# Finding the crystal among crystals of space group P4/mmm with the wanted density

Among 15 crystals of space group P4/mmm, we are looking for a density of 18.58 g/cm³, within 0.40 g/cm³, calculating one candidate after another with r2SCAN in VASP 6.6.1.

For guidance we have the mean atomic mass of all candidates, as follows:

| candidate | mean atomic mass (u) |
|---|---|
| GaCu2Ag | 76.17 |
| Rb2IBr | 94.44 |
| ZrGa5Co | 71.25 |
| Ca2IrSnO6 | 48.71 |
| MoSiN2 | 38.01 |
| K2PtF4 | 49.90 |
| Li2ICl | 44.06 |
| TiNbAl2Ru4 | 74.88 |
| YSc2P3 | 45.29 |
| Li5GaTeN2 | 28.89 |
| PdRu | 103.75 |
| AlAgRe2 | 126.82 |
| SrAl2PbO6 | 44.48 |
| Ta2PtW | 185.20 |
| SrZrAl2O6 | 32.88 |

In earlier results for crystals of space group P4/mmm, those with a higher mean atomic mass have tended to show a higher density, and we use that to choose the next candidate.

1. The search opens with TiNbAl2Ru4. Its density is 8.74 g/cm³.
2. The result is below the target, so the next pick has a higher mean atomic mass. That is Ta2PtW, with 185.20 u, and it gives 18.43 g/cm³.

This is the one we were looking for, found after two runs.